Target mean nearest-neighbour distance for InGaZnO4 (R3m): search over strain along [0001] under uniaxial stress

Calculations with r2SCAN in the unnamed plane-wave code are used to determine the strain along [0001] under uniaxial stress at which the mean nearest-neighbour distance of InGaZnO4 (R3m) equals 1.9781 Å, within 0.0010 Å. Calculations are available only at the following settings: -4.5, -3, -1.5 and 0 %.

The first run, at -4.5 %, gives 1.9565 Å. It is known that stretching a crystal usually moves its atoms apart. As the value was too low, the search moved to -3 %, and the result was 1.9658 Å. Linear estimation from the last two runs places the target near -1.0 %. The closest available setting, -1.5 %, gives 1.9746 Å. Not far enough yet, though in the right direction. At 0 %, further along, the result is 1.9811 Å. Neither -1.5 % nor 0 % gives a result within the tolerance of the target value, although the target of 1.9781 Å lies between their results and no setting lies between them. The best available result is 1.9811 Å, at 0 %. By linear interpolation, the target would be reached near -0.7 %.